# Volume per atom of Ga5SbAs4 (R3m) as a function of biaxial strain in the (10-10) plane

We search for the biaxial strain in the (10-10) plane that brings the volume per atom of Ga5SbAs4 (R3m) to 24.85 Å³. The tolerance is 0.04 Å³. All runs use MACE-MPA-0 in MACE 0.3.16. Runs are possible only at -3, -2, -1 and 0 %.

We start at -3 %. The result is 23.95 Å³. So far the result is too low. Since stretching a crystal usually gives it more volume, the next run uses -2 %. The result is 24.23 Å³. A straight line through the two latest points suggests +0.2 %. Running at 0 %, as close as the settings allow, gives 24.83 Å³. This falls within the tolerance of the target value, 24.85 Å³. The search ends after three runs.